Of 8 crystals that contain tantalum, the one whose formation energy equals −0.6740 eV/atom to within 0.0600 eV/atom is to be identified. Calculations are done singly, with PET-MAD-S 1.6 using UPET. The table below lists the mean nearest-neighbour distance of the candidates, taken from previous calculations.

<table>
<tr><th>candidate</th><th>mean nearest-neighbour distance (Å)</th></tr>
<tr><td>Ta2VN3 (P-6m2)</td><td>2.1654</td></tr>
<tr><td>Ta3VB4 (Cm)</td><td>2.1060</td></tr>
<tr><td>TaNbC (P3m1)</td><td>2.1920</td></tr>
<tr><td>TaSi2Ge2PbC2 (P2)</td><td>2.1444</td></tr>
<tr><td>TaWMo3P5 (P3m1)</td><td>2.4639</td></tr>
<tr><td>TaW3 (Ama2)</td><td>2.6253</td></tr>
<tr><td>YScTa2Ga4As4 (C222)</td><td>2.7167</td></tr>
<tr><td>TaV2N3 (P-6m2)</td><td>2.1061</td></tr>
</table>

Earlier results for crystals that contain tantalum show that those with a larger mean nearest-neighbour distance mostly have a higher formation energy. This trend guides the choice of candidates here. Starting with Ta3VB4, the result was −0.8657 eV/atom. As the value is too low, the search moved to a larger mean nearest-neighbour distance, choosing TaNbC (2.1920 Å). The calculation gave −0.6735 eV/atom. The result matches the target of −0.6740 eV/atom, so this is the crystal that was looked for. The search took two runs.